Control of the mean nearest-neighbour distance of S (P3_121) by way of the biaxial strain in the (11-20) plane

The aim is to find the biaxial strain in the (11-20) plane at which S (P3_121) has a mean nearest-neighbour distance of 2.0990 Å, to within 0.0006 Å. Each run uses PBE+D4 in CP2K. Results can be obtained at 0, +0.8, +1.6 and +2.4 %, but not at intermediate settings.

A first calculation at 0 % yields 2.0875 Å. The current result is too low, and stretching a crystal usually moves its atoms apart. This points to +1.6 % as the next setting. The run there gives 2.0953 Å. The last two runs, joined by a straight line, meet the target near +2.36 %. Of the available settings, +2.4 % is closest. It gives 2.0993 Å. With the target at 2.0990 Å, the result falls within the tolerance. The search therefore stops.